The question was at which strain along [001] under uniaxial stress the density of Mg2Pb (antifluorite) came to 5.383 g/cm³, within 0.007 g/cm³. This was answered by PBEsol calculations in VASP. Runs were possible only at -3, -1.5, 0, +1.5 and +3 %.

The first run, at 0 %, gave 5.335 g/cm³.

The value so far was too low. Since stretching a crystal usually lowers its density, the next run used −3 %, on the side this pointed to, and gave 5.401 g/cm³.

A linear estimate placed the target at about −2.2 %. The run was made at −1.5 % instead, as the nearest possible setting, and gave 5.367 g/cm³.

The search ended without a match. The target, 5.383 g/cm³, lay between the results for −3 % and −1.5 %, two neighbouring settings, yet both missed it by more than the tolerance. −1.5 % came closest at 5.367 g/cm³. Linear interpolation put the target at roughly −2.2 %.